## Matching a wanted effective hole mass within crystals that contain hafnium

There are 14 candidates, all crystals that contain hafnium. The goal is an effective hole mass of 2.44 mₑ, with a tolerance of 0.03 mₑ. Calculations use PBE+D3(BJ) in VASP 6.6.1, one crystal at a time.

Each candidate has a band gap from earlier calculations. These are listed below.

```json
[
  {"candidate": "ZrHf3S8 (C2/m)", "band gap (eV)": 0.773},
  {"candidate": "ZrHfI8 (P2)", "band gap (eV)": 1.758},
  {"candidate": "ZrHf3Se4S4 (Pm)", "band gap (eV)": 0.358},
  {"candidate": "HfTiI8 (C2)", "band gap (eV)": 0.998},
  {"candidate": "Hf2BrN2Cl (R3m)", "band gap (eV)": 2.000},
  {"candidate": "Hf2SeS3 (P-3m1)", "band gap (eV)": 0.476},
  {"candidate": "ZrHfSe2S2 (P2/m)", "band gap (eV)": 0.302},
  {"candidate": "HfS2 (CdI2 type)", "band gap (eV)": 0.862},
  {"candidate": "HfSb2H2O6 (P-3m1)", "band gap (eV)": 2.764},
  {"candidate": "Hf4SeS7 (Pm)", "band gap (eV)": 0.744},
  {"candidate": "Hf3TeS5 (R3)", "band gap (eV)": 0.592},
  {"candidate": "ZrHfSeS3 (P3m1)", "band gap (eV)": 0.397},
  {"candidate": "Hf2Sn3Se5S5 (P3m1)", "band gap (eV)": 0.462},
  {"candidate": "HfSeS (P2/m)", "band gap (eV)": 0.391}
]
```

The choice is guided by earlier results for crystals that contain hafnium. There, a larger band gap usually means a larger effective hole mass.

Hf2BrN2Cl is calculated first. It gives 1.11 mₑ.

The result falls short of the target. So the search moves to a larger band gap, picking HfSb2H2O6 (2.764 eV). The result is 2.44 mₑ.

This is the crystal that was looked for. The search took two runs.